## Locating a wanted density among crystals that contain silicon

We look for the crystal among 14 crystals that contain silicon whose density is 5.30 g/cm³, within 0.10 g/cm³, and calculate the density of one candidate at a time with rev-vdW-DF2 in VASP 6.6.1. For every candidate, the mean atomic mass is available beforehand and appears in the table below.

\begin{tabular}{lrr}
\hline
candidate & structure & mean atomic mass (u) \\
\hline
NbSiC2 & R3m & 36.3 \\
SiGe4Sn3 & P-43m & 84.3 \\
TaSi4SnC4 & R3m & 46.0 \\
TaSi6Ge2C5 & R3m & 39.6 \\
Si4Ge2PbC3 & P3m1 & 50.1 \\
SiTe2 & CdI2 type & 94.4 \\
TiTaSi2 & P-6m2 & 71.2 \\
Hf2Si3C5 & R3m & 50.1 \\
SiP & Cmc2\_1 & 29.5 \\
Si3GeO8 & I-42m & 23.7 \\
CoNiSi4 & R-3m & 38.3 \\
Co2RuSi6 & P-3m1 & 43.0 \\
Si3GeO8 & P2/m & 23.7 \\
SiGe2Pb & Pmm2 & 95.1 \\
\hline
\end{tabular}

The choice follows a trend from earlier results for crystals that contain silicon: those with a higher mean atomic mass mostly have a higher density.

For the first candidate, TaSi6Ge2C5, the calculation gives 4.86 g/cm³.

Too low, so we pick a crystal with a higher mean atomic mass. The choice is Si4Ge2PbC3, at 50.1 u, which gives 5.42 g/cm³.

A linear estimate calls for a mean atomic mass of about 47.8 u. The nearest candidate still untried is TaSi4SnC4, at 46.0 u, and its result is 5.97 g/cm³.

Against expectation, TaSi4SnC4 lands further from the target. The mean atomic mass alone does not govern the result, so we keep searching. Since the value is too high, the search moves to Co2RuSi6, whose mean atomic mass is lower at 43.0 u. Its result is 5.30 g/cm³.

This meets the target of 5.30 g/cm³, so this crystal is the one sought.